This search goes through 10 crystals that contain silicon until one reaches a minimum direct gap of 0.92 eV within 0.20 eV. Calculations use MS2 in GPAW 26.7.0, one candidate at a time. Structure relaxation was done earlier, with PBEsol. The table below lists the known mean atomic mass for every candidate.

| candidate | structure | mean atomic mass (u) |
|---|---|---|
| ZnSiN2 | Pna2_1 | 30 |
| Si3GeC4 | P3m1 | 26 |
| Si2Sn | P3m1 | 58 |
| ZrSiO4 | F-43m | 31 |
| SnSiO4 | I-4 | 35 |
| HfSiO4 | F-43m | 45 |
| Si3Ge | R3m | 39 |
| SiGe | R-3m | 50 |
| SiGeO4 | F-43m | 27 |
| SiSnC2 | P-4m2 | 43 |

Previous results for crystals that contain silicon show mean atomic mass and minimum direct gap moving in opposite directions in most cases, with a higher mean atomic mass usually paired with a smaller minimum direct gap. This guides the selection.

First, SiSnC2 is calculated, giving a minimum direct gap of 2.22 eV.

Above the target, so the search turns to a higher mean atomic mass. SiGe, at 50 u, yields 0.96 eV.

This is the crystal the search was looking for.